Let's find, for Y2ScInN4 (P2/m), the biaxial strain in the (001) plane at which the band gap is 0.785 eV, allowing 0.005 eV either way. The calculations are done with PBE in GPAW. Before any of these calculations, the crystal structures had been relaxed with PBEsol, which is another method. Before guessing, remember that the setting can only be -2.4, -1.6, -0.8 and 0 %, because those are the runs we are able to do.

The first run, at 0 %, gives 0.813 eV. Look at where we started: an end of the range, and the value was already too high. Only one direction is left, so we go to -0.8 %, which gives 0.787 eV. That is within the tolerance, so we stop.